## The strain along [0001] under uniaxial stress needed for a target minimum direct gap in Al2In3BN6 (P31m)

We want the strain along [0001] under uniaxial stress at which Al2In3BN6 (P31m) has a minimum direct gap of 1.79 eV, to within 0.01 eV. To find it we run GLLB-SC in GPAW 26.7.0 at several settings. Before these calculations, all structures had been relaxed with PBE. Calculations can be done at -0.5, 0, +0.5 and +1 %, and at no other setting.

We start at 0 % and get 1.73 eV. That is too low, and a single run does not tell us which way to go, so we make a second run at +0.5 %. It gives 1.66 eV. The linear estimate from the two latest results is about −0.43 %. At −0.5 %, the nearest available setting, the result is 1.79 eV. That is within the tolerance, so the search ends here.